Ga2SeS2 (Imm2): finding the biaxial strain in the (100) plane that gives the wanted mean nearest-neighbour distance

The task: find the biaxial strain in the (100) plane at which Ga2SeS2 (Imm2) has a mean nearest-neighbour distance of 2.320 Å, within 0.001 Å. We use PET-MAD-S 1.6 in UPET for each run. The calculations can be done at -1.2, 0, +1.2 and +2.4 %. No other settings are available.

The first run, at +2.4 %, gives 2.337 Å.
The last value was too high. Since stretching a crystal usually moves its atoms apart, the right move is toward 0 %. The result there is 2.329 Å.
Right direction, not far enough. We continue to -1.2 % and get 2.320 Å.
The search ends here, after three runs, since this result meets the target within the tolerance.